Determination of the pressure at which Ga3AlAs4 (P3m1) attains a target lattice parameter a

The question addressed was at which pressure the lattice parameter a of Ga3AlAs4 (P3m1) attains 4.005 Å, within 0.004 Å. It was answered by PBE calculations performed with GPAW 26.7.0. For this search, computations are limited to the settings 0, 1, 2, 3 and 4 GPa.

Initially, 0 GPa was used, and 4.062 Å was obtained.

So far the result is too high. It is known that pressure usually shortens the lattice parameters. Accordingly, 2 GPa is chosen as the next setting, and 4.022 Å is obtained.

Drawing a straight line through the last two points yields about 2.9 GPa for the target. The next run was therefore performed at 3 GPa, giving 4.004 Å.

The target of 4.005 Å is thus met within the tolerance, and the search is ended after three runs.